Exercise: setting the mean nearest-neighbour distance of GaIn2Se2S2 (P3m1) by changing the pressure

In this exercise, we look for the pressure at which GaIn2Se2S2 (P3m1) has a mean nearest-neighbour distance of 2.4149 Å, to within 0.0030 Å. The calculations use r2SCAN+D3(BJ) in VASP. In this exercise, calculations are limited to 0, 2, 4 and 8 GPa.

At 0 GPa, the first calculation gives 2.4834 Å. At this point the result is too high, and pressure usually brings the atoms closer together. The search therefore continues with 4 GPa, which yields 2.4470 Å. The linear estimate from the last two runs is about 7.5 GPa. Of the available settings, 8 GPa is nearest. It gives 2.4166 Å. This is within the tolerance, so the search ends here.